## Screening point defects in crystals that contain scandium by defect formation energy

The target is a defect formation energy of 2.53 eV, within 0.40 eV, and the candidates are 15 point defects in crystals that contain scandium. Calculations with r2SCAN in VASP are run for one of them at a time.

From earlier calculations we already know the outward shift of the neighbours of every candidate. They are collected here.

```
candidate	crystal structure	defect	mean outward shift of neighbours (Å)
ScBiSO2	P-6m2	Sc vacancy, cell of 29 atoms	0.38
Sc3AlN4	C2/m	Al vacancy, cell of 31 atoms	0.18
ScInN2	P2/m	Sc-on-In antisite (site 1 of 2), cell of 24 atoms	-0.04
YScAlN3	Cm	N vacancy (next to 3 Al, 2 Sc and 1 Y), cell of 23 atoms	0.08
Sc3Al4GaN8	Cm	Al vacancy (site 1 of 4), cell of 31 atoms	0.54
Y2ScInN4	I-4m2	N vacancy (next to 2 In, 1 Sc and 3 Y), cell of 31 atoms	0.03
ScBe5	P6/mmm	Be vacancy (6-fold site), cell of 35 atoms	0.01
ScAl2InN4	P3m1	N vacancy (next to 3 Al and 1 In), cell of 31 atoms	0.00
KMgScN2	P-4m2	Mg vacancy, cell of 39 atoms	0.17
Sc3ZrN4	Pm-3m	Sc vacancy, cell of 31 atoms	0.11
MgSc2S4	spinel	Sc-on-Mg antisite, cell of 28 atoms	0.00
ScAl2BiO6	R3	Sc vacancy, cell of 39 atoms	0.23
Sc2Ni2BiSb	R3m	Ni-on-Sc antisite (10-fold site), cell of 24 atoms	-0.02
YSc2N3	P-3m1	Sc-on-Y antisite, cell of 24 atoms	-0.06
MgScGaO4	Imma	Mg vacancy, cell of 27 atoms	0.16
```

Among point defects in crystals that contain scandium, a larger outward shift of the neighbours has mostly gone with a higher defect formation energy in earlier results. We use this to decide which candidate to try.

The search begins with the Sc-on-Mg antisite in MgSc2S4, whose defect formation energy turns out to be −0.18 eV. The value falls short, so we go to the N vacancy in YScAlN3, whose outward shift of the neighbours of 0.08 Å is larger. We obtain 3.74 eV. Treating the last two results as lying on a straight line, we expect the target near an outward shift of the neighbours of 0.06 Å. We take the N vacancy in Y2ScInN4, whose outward shift of the neighbours of 0.03 Å is closest, and get 2.69 eV. This is the crystal we were looking for, and the search ends here.